## Finding the right pressure for a chosen minimum direct gap in Al3InN4 (P-43m)

We look for the pressure that gives Al3InN4 (P-43m) a minimum direct gap of 3.02 eV, within 0.01 eV. Each run is an r2SCAN+D4 calculation in VASP. These calculations start from structures that were already relaxed with PBE. Runs were possible at a fixed set of settings only. These were 0, 1.5, 3 and 4.5 GPa.

At 1.5 GPa, the calculation gives 2.97 eV.

The result is below the target. We need a second point to learn the direction. At 3 GPa, we get 3.02 eV. That meets the target of 3.02 eV, so the search is over.